Here we look for a crystal with a work function of 4.416 eV, within 0.030 eV, among 14 films that contain bismuth. One candidate at a time is calculated with PBE using VASP.

Before we start, let's look at the mean nearest-neighbour distance of each candidate, as found in earlier calculations.

```
candidate        crystal structure                     film  mean nearest-neighbour distance (Å)
In5Bi3Sb2(100)                   –  12 Å, Sb at the surface                                 3.05
ZrInCuBi(100)               P4/nmm                    8.4 Å                                 2.79
In3BiAs2(100)                    –   7 Å, As at the surface                                 2.81
PbBi(001)                        –  13 Å, Pb at the surface                                 3.17
TlBiSe2(11-20)                R-3m                    6.5 Å                                 2.99
In2Au3Bi(010)                 C2/m                   10.8 Å                                 2.89
GaNi2Bi(100)                Pmn2_1                    6.1 Å                                 2.47
Pd2BiSb(11-20)               P-6m2                    8.4 Å                                 2.72
Ge2SnBi3(100)                    –   9 Å, Ge at the surface                                 3.08
Al2InBi2As(010)                 Cm                    6.7 Å                                 2.62
BiSb(010)                   P2_1/m                    8.9 Å                                 2.95
PdBi(11-20)              NiAs type                    6.5 Å                                 2.80
Rb2NaBi3(110)                    –   7 Å, Rb at the surface                                 3.45
AuBi2(111)                fluorite                    4.1 Å                                 3.01
```

Earlier results for films that contain bismuth show that those with a larger mean nearest-neighbour distance mostly have a smaller work function. We can use this to guide the choice.

1. The first candidate is Ge2SnBi3(100), and its work function comes out as 4.235 eV.
2. That falls short, so the next candidate is AuBi2(111), with a smaller mean nearest-neighbour distance of 3.01 Å. Its result is 4.013 eV.
3. This time the rule of thumb did not hold: AuBi2(111) took us further from the target. Clearly the mean nearest-neighbour distance is not the only factor, so we go on. Because the result is too low, we choose In3BiAs2(100), whose mean nearest-neighbour distance of 2.81 Å is smaller. Its result is 4.387 eV.

This crystal matches the target, which ends the search after three runs.